The task is to find the biaxial strain in the (001) plane at which the maximum zone-centre phonon frequency without LO shift of AlGa4InAs6 (Cm) reaches 338.62 cm⁻¹, within 0.60 cm⁻¹. This is determined by calculations with PBEsol in the unnamed plane-wave code. Runs are limited to 0, +1.2, +2.4 and +3.6 %.

A first calculation at +3.6 % yields 335.94 cm⁻¹. Because the first run was made at an end setting and gave a value below the target, the search can continue on one side only. The next run uses +2.4 % and gives 338.79 cm⁻¹. This is within the tolerance, and the search ends. By interpolation between the calculated points, exactly 338.62 cm⁻¹ corresponds to roughly +2.47 %.